The aim is to find, among 9 point defects in crystals that contain hydrogen, a crystal whose change in volume per atom equals −1.6 % to within 0.2 %. Candidates are evaluated successively by r2SCAN calculations with VASP.

The distance to the site's neighbours of each candidate, known from earlier calculations, is listed below.

```
candidate      crystal structure                      defect  mean distance to neighbours (Å)
H4NF                      P6_3mc   O-doped, cell of 36 atoms                           1.1575
SrAlGeH                     P3m1  Hg-doped, cell of 72 atoms                           2.0951
Y2H2C                      P-3m1   N-doped, cell of 30 atoms                           2.4968
LuH2                    fluorite  Ta-doped, cell of 24 atoms                           1.9793
Li3AlH6                      R-3  Si-doped, cell of 40 atoms                           1.6451
Na2PHO4                     P2_1   N-doped, cell of 32 atoms                           1.6020
CaHClO                    P6_3mc                       25% P                           1.4057
Ba2H3NO6                   P-62m  Sr-doped, cell of 24 atoms                           2.8158
Ba3SrH6Se12N2                P-6   S-doped, cell of 24 atoms                           1.6467
```

The choice of the next candidate is informed by earlier results for point defects in crystals that contain hydrogen, in which the change in volume per atom tends to be smaller where the distance to the site's neighbours is larger.

1. We begin with Sr-doped Ba2H3NO6, for which the change in volume per atom comes out as −3.8 %.
2. This result is too low, so a crystal with a smaller distance to the site's neighbours is chosen next: N-doped Y2H2C, with a distance to the site's neighbours of 2.4968 Å. It gives −1.6 %.

With this result, the desired crystal has been found after two runs in total.